### Setting the volume per atom of Cd5TeSe2S2 (I-4m2) by adjusting the pressure

I want the pressure at which Cd5TeSe2S2 (I-4m2) has a volume per atom of 27.1 Å³, to within 0.1 Å³. To find it, I run Stillinger-Weber calculations in LAMMPS. Only the following settings can be computed: 0, 0.5, 1 and 2 GPa.

At 0 GPa I obtain 27.6 Å³.

So far the value is too high. From physics, pressure lowers the volume per atom. I therefore continue with 1 GPa, and the result is 27.1 Å³.

I am now within the tolerance of the target and stop after two runs.